## Selecting one of the crystals of four elements by its mean nearest-neighbour distance

Among 10 crystals of four elements, one is sought whose mean nearest-neighbour distance lies within 0.0200 Å of 1.9577 Å. Each candidate is calculated in turn with SevenNet-0+D3(BJ) in SevenNet. The candidates with their known mean atomic mass are as follows.

| candidate | mean atomic mass (u) |
|---|---|
| TiSnPb2O6 (Fm-3m) | 67.70 |
| RbLiMn3O6 (C2) | 32.11 |
| Ga3AsP2O12 (C2) | 29.89 |
| AlGaSbAs (Cm) | 73.35 |
| LaYAl2O6 (I-42m) | 37.78 |
| Ba2HfTiO6 (Fm-3m) | 59.70 |
| Rb2AlGaO4 (F-43m) | 41.45 |
| CuAuICl (Pmm2) | 105.72 |
| LaAl2BiO6 (P4_2/mcm) | 49.78 |
| SrSc2ZrO6 (P4/mmm) | 36.48 |

Earlier work on crystals of four elements shows that a higher mean atomic mass is mostly found together with a larger mean nearest-neighbour distance, and this is used to direct the search.

First to be calculated is Rb2AlGaO4, with 2.1686 Å. The result exceeds the target. The next candidate therefore has a lower mean atomic mass: Ga3AsP2O12 (29.89 u), which gives 1.6406 Å. Linear estimate from the last two results: a mean atomic mass of about 36.83 u. The closest candidate left is SrSc2ZrO6, at 36.48 u, which gives 2.1367 Å. On a linear estimate the target corresponds to a mean atomic mass of about 34.10 u. Among those left, RbLiMn3O6 lies closest with 32.11 u. Its result is 2.0181 Å. No crystal was found to meet the target of 1.9577 Å. According to the rule governing the search and the values obtained so far, the required mean atomic mass lies between 29.89 u and 32.11 u, and none of the untried candidates lies within that span. Closest recorded value: 2.0181 Å, for RbLiMn3O6.